Finding the pressure that gives PtS (P4_2/mmc) a target band gap

Which pressure brings the band gap of PtS (P4_2/mmc) to 1.51 eV, give or take 0.01 eV? The answer comes from HSE06@PBE calculations in GPAW. All structures were first relaxed with PBEsol, and these relaxed structures were used here. Results are available for 0, 2.5, 5, 7.5 and 10 GPa, and nowhere in between.

At 0 GPa, the starting run gives 1.58 eV. A first run at the edge of the range gave a value that was too high. Because settings remain on one side only, 2.5 GPa is tried next. It gives 1.56 eV.

The change went the right way and fell short, so the search continues to 5 GPa, where the result is 1.51 eV. Since this lies within the tolerance of the target, no further runs are needed.